Target: a minimum direct gap of 5.44 eV for Si3N4 (P31c), within 0.01 eV. Calculations with r2SCAN in the unnamed plane-wave code search over strain along [1-100] under uniaxial stress. Available settings for runs: -3, -2, -1 and 0 %, and none in between.

The search starts at 0 % and gets 5.40 eV.

The first run used the extreme setting and gave a value that is too low, so only settings on one side remain. The next is -2 %, which gives 5.48 eV.

On a straight line through the last two points, the target lies at about -1.0 %. A run at the nearest setting, -1 %, gives 5.44 eV.

That meets the target of 5.44 eV within tolerance. The search stops here, after three runs.

All runs, in the order made:

```
strain (%)  minimum direct gap (eV)
0                              5.40
-2                             5.48
-1                             5.44
```